Calculations with PBEsol in VASP 6.6.1 were run for Cu2WS4 (single layer) to find the strain along the line at right angles to a shortest lattice vector under uniaxial stress giving an electron affinity of 4.203 eV, within 0.006 eV. Runs could be carried out only at 0, +1, +2 and +4 %.

At 0 %, the first calculation gave 4.081 eV.

The opening run sat at one end of the range of settings, and its result was too low. That left settings on one side only, and the run at +1 % that followed gave 4.103 eV.

Since the last step had not gone far enough, the next run was at +2 %. The result was 4.130 eV.

A straight line through the last two runs reached the target at about +4.7 %. The nearest available setting was +4 %, which gave 4.201 eV.

With this result inside the tolerance, the search was complete after four runs.